Question: which of 15 point defects in crystals that contain sulfur has a change in volume per atom of 0.674 %, within 0.100 %? The change in volume per atom is calculated one candidate at a time with PBE+D3(BJ) in GPAW. Known distances to the site's neighbours of the candidates, from earlier calculations:

| candidate | crystal structure | defect | mean distance to neighbours (Å) |
|---|---|---|---|
| NbSeS | P3m1 | 8.33% In | 2.69 |
| WMoS4 | P-6m2 | 25% P | 2.44 |
| NbMoS4 | P-6m2 | 6.25% Bi | 2.94 |
| Pt2TeSe2S | Pm | 25% Bi | 2.75 |
| TiSnS4 | P2/m | Ta-doped, cell of 24 atoms | 2.46 |
| TaMoSe3S | P3m1 | 16.7% Cl, +1% biaxial strain in the (0001) plane | 2.54 |
| VMoSe2S2 | P3m1 | As-doped, cell of 24 atoms | 2.53 |
| TaWSe2S2 | P3m1 | Cl-doped, cell of 24 atoms | 2.55 |
| V2SeS3 | P3m1 | 16.7% Br | 2.51 |
| TiSnTeS3 | P3m1 | 16.7% P, −0.5% biaxial strain in the (0001) plane | 2.65 |
| WMo3S8 | P-6m2 | 4.17% Br | 2.63 |
| NbMoSe3S | P3m1 | Cl-doped, cell of 36 atoms | 2.53 |
| WMoSe2S2 | P3m1 | Ti-doped, cell of 24 atoms | 2.46 |
| Mo2SeS3 | P-6m2 | Fe-doped, cell of 36 atoms | 2.37 |
| Ta2Mo2SeS7 | P3m1 | Cl-doped, cell of 36 atoms | 2.51 |

Among point defects in crystals that contain sulfur, a larger distance to the site's neighbours has mostly gone with a larger change in volume per atom in earlier results. The search uses this to pick candidates.

Starting with Cl-doped Ta2Mo2SeS7: -0.035 %. Below target. Next is Cl-doped TaWSe2S2, with a larger distance to the site's neighbours of 2.55 Å: 0.346 %. Too low, so a crystal with a larger distance to the site's neighbours is next: WMo3S8 with 4.17% Br (distance to the site's neighbours 2.63 Å). It gives 0.733 %. The result is close enough to 0.674 %, and the search ends with this crystal.